Finding the strain along [0001] under uniaxial stress that gives InAu4Bi (R3) a target mean nearest-neighbour distance

Calculations with PET-MAD-S 1.6 in UPET 0.3.1 are used to find out at which strain along [0001] under uniaxial stress the mean nearest-neighbour distance of InAu4Bi (R3) equals 2.902 Å, to within 0.003 Å. Runs are available only at the following settings: -3, -1.5, 0, +1.5 and +3 %.

At 0 %, the first calculation gives 2.876 Å. The next setting follows from the fact that stretching a crystal usually moves its atoms apart. Since the value so far is too low, the run is made at +3 %, and the result is 2.904 Å.

That is close enough to the target of 2.902 Å, and the search stops after two runs. Interpolating the results gives about +2.79 % as the setting where exactly 2.902 Å would be reached.